This page records a search among 11 crystals that contain selenium for a longitudinal speed of sound of 3.374 km/s (tolerance 0.050 km/s). Each candidate was calculated individually with PBE as implemented in GPAW.

The known mean atomic masses of the candidates are as follows.

```
candidate     structure  mean atomic mass (u)
CdSe          rock salt                    96
CdHgSeS            Pmm2                   106
Al2CdSe4         spinel                    69
HgSe        zinc blende                   140
Zn4TeSe3          P-43m                    78
Ge2SeS           P4/mmm                    64
MgTiSe3             R-3                    62
BeCd2Te2Se         P3m1                    95
Zn2CdSe2S         I-4m2                    72
Cd2TeSe           P-4m2                   108
ZnCd2Te2Se         P3m1                   104
```

In earlier results for crystals that contain selenium, crystals with a higher mean atomic mass have mostly shown a lower longitudinal speed of sound. This observation is used to choose among the candidates.

The value obtained for MgTiSe3, the starting candidate, is 4.543 km/s.

To lower the result, a candidate with a higher mean atomic mass is needed. ZnCd2Te2Se, at 104 u, gives 3.386 km/s.

This crystal meets the target within the tolerance and is the one sought.